The question is at which biaxial strain in the (100) plane the minimum direct gap of Si5Ge3 (Cm) reaches 0.81 eV, within 0.01 eV. I answered it with r2SCAN calculations in GPAW. At the moment the only settings I can compute are -1.5, 0, +1.5 and +3 %.

I started at 0 %. That gives 0.77 eV. That lies below the target. A second run at -1.5 % was needed to find the direction. It gives 0.81 eV. That is close enough to the target of 0.81 eV, and I stopped there.